## Looking through crystals that contain strontium for a given elastic constant C12

I looked for a crystal among 11 crystals that contain strontium whose elastic constant C12 is 96.2 GPa, allowing 3.0 GPa either way, using SevenNet-l3i5 in SevenNet on one candidate at a time. For reference, here is the formation energy of every candidate from earlier calculations.

```
candidate                  formation energy (eV/atom)
Sr2NbPbO6 (P4/mmm)                              -2.21
Sr3HfSnO7 (I4mm)                                -2.79
SrCaCu2O4 (P4/mmm)                              -1.75
SrCd2F6 (P-3m1)                                 -2.81
Sr3Nb2SnO9 (P4/mmm)                             -2.56
SrHfI2 (P-3m1)                                  -0.55
Sr3Ga (Fm-3m)                                   -0.02
SrPbSb4O12 (P-31m)                              -1.68
Sr3HfTi2O9 (P-3m1)                              -3.21
SrZrO3 (cubic perovskite)                       -3.19
SrZrI2 (P-3m1)                                  -0.70
```

The choice is guided by earlier results for crystals that contain strontium, where a higher formation energy has mostly come with a lower elastic constant C12. The first run, on SrCaCu2O4, gives 135.7 GPa. The result is too high. Next is SrHfI2, whose formation energy is higher at -0.55 eV/atom, and it gives 34.4 GPa. The result is too low. Next is SrPbSb4O12, whose formation energy is lower at -1.68 eV/atom, and it gives 97.1 GPa. So this is the one, found after three runs.